**ZnSe (zinc blende): biaxial strain in the (110) plane needed for a given density**

At which biaxial strain in the (110) plane does the density of ZnSe (zinc blende) reach 5.370 g/cm³, within 0.010 g/cm³? PBEsol calculations in GPAW answer this. The answer is limited to the computed settings, which are 0, +1, +2 and +3 %.

The search begins at +3 % with a result of 5.170 g/cm³.

The current result is too low, and stretching a crystal usually lowers its density. The search therefore moves to +1 %. This gives 5.305 g/cm³.

Drawing a straight line through the last two runs puts the target near 0.0 %. The closest available setting is 0 %, which gives 5.371 g/cm³.

The result lies within the tolerance, and the search stops here.